## Exercise: tuning the lattice parameter b of Al3GaB2P6 (Cm) through the share of P replaced by As

Our target is a lattice parameter b of 3.7253 Å for Al3GaB2P6 (Cm), with a tolerance of 0.0090 Å. The quantity to vary is the share of P replaced by As. Calculations are done with PBE in VASP. Runs are possible only at the settings 0, 16.7, 66.7, 83.3 and 100 %.

Step 1: run at 0 %. The value is 3.6116 Å. A first result below the target at the outermost setting leaves only one direction open. The search therefore turns to 66.7 % and finds 3.7253 Å. The value matches the target within the tolerance. The search is complete after two runs.